The static permittivity of MgCdSn2O6 (R3) depends on the pressure. Which pressure gives 10.8, within 0.1? PBE calculations in VASP 6.6.1 are used to find out. Runs are available only at 0, 4, 8 and 16 GPa.

First run: 0 GPa, giving 12.4. The first run sat at an extreme setting and came out too high. That leaves settings on one side only. 8 GPa is next. It gives 11.1. The last step moved toward the target but stopped short. A run further on, at 16 GPa, gives 10.4. No setting meets the target. The target of 10.8 lies between the results for 8 GPa and 16 GPa, but neither is within the tolerance. The closest is 8 GPa, with 11.1. A straight line between the two results reaches 10.8 at about 11.4 GPa.